At which biaxial strain in the (001) plane does Ti5NbC2N2 (C2) have an in-plane stress of -10.530 GPa, within 0.900 GPa? The calculations below, done with r2SCAN in VASP 6.6.1, answer this. Runs are possible only at -2, -1, +1 and +2 %.

The first setting is -1 %. The result is -4.880 GPa.
The value so far is too high. Since more stretching needs more tensile stress, the next run was -2 %, which gave -10.024 GPa.
That is within the tolerance of the target, so the search ends here.